Sought is a crystal among 13 crystals that contain lanthanum whose maximum zone-centre phonon frequency without LO shift lies within 30 cm⁻¹ of 144 cm⁻¹. Calculations use SevenNet-0 in SevenNet, one candidate after another. From earlier calculations, the candidates have the mean nearest-neighbour distances shown in the table.

```
candidate    structure  mean nearest-neighbour distance (Å)
LaSc2AlO6        P-3m1                                 2.11
LaLuPCl            R3m                                 2.77
LaYAl2O6         P-3m1                                 1.96
La2AsN          P4/nmm                                 2.57
La2PdPtBi2         R3m                                 3.00
LaScGa2O6       P4/mmm                                 2.07
LaGaHg           P-6m2                                 2.98
LaLuMgO4          I4mm                                 2.05
LaLuGa2O6       P4/mmm                                 2.07
NaLaRu2O6        I-42m                                 2.09
La4InSnPb4        P4/m                                 3.19
La2Ti3AuSi4      P-4m2                                 2.69
Sr2LaNbO6       P4/mmm                                 2.27
```

Earlier results for crystals that contain lanthanum show that those with a larger mean nearest-neighbour distance mostly have a lower maximum zone-centre phonon frequency without LO shift. This guides the choice of the next candidate. The search begins with NaLaRu2O6, which gives 552 cm⁻¹. To bring the value down, LaLuPCl is taken next, since its mean nearest-neighbour distance is larger (2.77 Å). The result is 302 cm⁻¹. That is too high, so a crystal with a larger mean nearest-neighbour distance comes next: La2PdPtBi2, with a mean nearest-neighbour distance of 3.00 Å. It gives 111 cm⁻¹. From the last two results, a linear estimate points to a mean nearest-neighbour distance of about 2.96 Å. Of the remaining crystals, LaGaHg, at 2.98 Å, is nearest. It gives 137 cm⁻¹. Here the crystal meets the target of 144 cm⁻¹, and no further candidates need checking.